## Searching among crystals that contain fluorine for a given band gap

We now seek, among 10 crystals that contain fluorine, a crystal with a band gap of 2.84 eV, allowing 0.30 eV. The band gap is obtained with PW91 in FLEUR MaX-R8.1 for one candidate after another. Before these calculations were made, the structures were relaxed with PBE, a different method.

What we know in advance is the mean atomic mass of each candidate, shown in the table below.

| candidate | mean atomic mass (u) |
|---|---|
| LiAgF2 (Pmn2_1) | 38 |
| CsAuF2 (R-3m) | 92 |
| CdPbF4 (P4/mmm) | 66 |
| CsHgF3 (cubic perovskite) | 78 |
| RbZnF3 (cubic perovskite) | 42 |
| Li2NbF6 (P-31m) | 25 |
| MgF2 (rutile) | 21 |
| MgZrF6 (Fm-3m) | 29 |
| ScF3 (ReO3 type) | 25 |
| KZnF3 (cubic perovskite) | 32 |

Within crystals that contain fluorine, earlier results show a higher mean atomic mass mostly paired with a smaller band gap, and this is what guides the choice here. The first candidate is MgZrF6, whose band gap comes out as 6.80 eV. This is too high, so the next candidate should have a higher mean atomic mass: CsHgF3, with a mean atomic mass of 78 u. It gives 0.65 eV. Joining the last two results by a straight line, we expect the target at a mean atomic mass of about 61 u. Among those left, CdPbF4 (66 u) is nearest and gives 2.95 eV. The result meets the target of 2.84 eV within the tolerance, and this crystal is the one sought.